Candidates among crystals of space group Pm with a prescribed effective hole mass

Which of 15 crystals of space group Pm has an effective hole mass of 0.443 mₑ, within 0.010 mₑ? Candidates were calculated one after another with GLLB-SC in GPAW 26.7.0. Structural relaxation had been carried out beforehand with r2SCAN.

As a starting point, the following table gives the band gap of each candidate from earlier calculations.

```
candidate       band gap (eV)
ZnCd3Se4                 1.50
Mg4Cd4Te5Se3             2.30
Cd6TeSe3S2               1.09
MgZnCd2Te4               1.80
Ga7BP8                   1.75
Ta3VO10                  2.83
Si11Ge5                  0.81
Zn4Cd4Te5Se3             1.20
Mg3ZnCd4Te5Se3           1.89
ZnCd3SeS3                2.30
ZnCd3Te4                 1.36
Ge2Sn6Te2Se5S            1.25
ZnCd3S4                  2.51
Ga7BN8                   3.59
Zn4TeSeS2                1.80
```

In earlier results for crystals of space group Pm, those with a larger band gap were mostly found to have a larger effective hole mass, and the candidates were selected accordingly. The first candidate, ZnCd3Te4, gives an effective hole mass of 0.262 mₑ. Being too low, the value calls for a larger band gap. For ZnCd3Se4, with 1.50 eV, the result is 0.320 mₑ. With the value below the target, we turned to Ga7BP8, whose band gap is larger at 1.75 eV, giving 0.318 mₑ. The result for Ga7BP8 moved away from the target, contrary to the rule of thumb, so the band gap is evidently not the only factor. The search continues. Next, Mg3ZnCd4Te5Se3 was chosen for its larger band gap of 1.89 eV, since the previous value was too low. It yields 0.390 mₑ. Next, Mg4Cd4Te5Se3 was chosen for its larger band gap of 2.30 eV, since the previous value was too low. It yields 0.442 mₑ. Accordingly, this is the crystal being sought, found after five runs.